Search over biaxial strain in the (10-10) plane for a target static permittivity of ScTlS2 (P6_3/mmc)

The question addressed is at which biaxial strain in the (10-10) plane the static permittivity of ScTlS2 (P6_3/mmc) reaches 34, within 1. This is answered by PBEsol calculations in the unnamed code. The choice of setting is confined to -1, 0, +1 and +2 %, as runs cannot be performed anywhere else.

A first run was made at 0 %, giving 28. A second run at -1 % was needed, because the value was too low and one run alone gives no direction. It yielded 26. Since the last step moved away from the target, a run on the other side, at +1 %, was made and gave 30. The next run was made further along, at +2 %, because the last step had not gone far enough. It gave 34. The tolerance is met, so the search is ended here.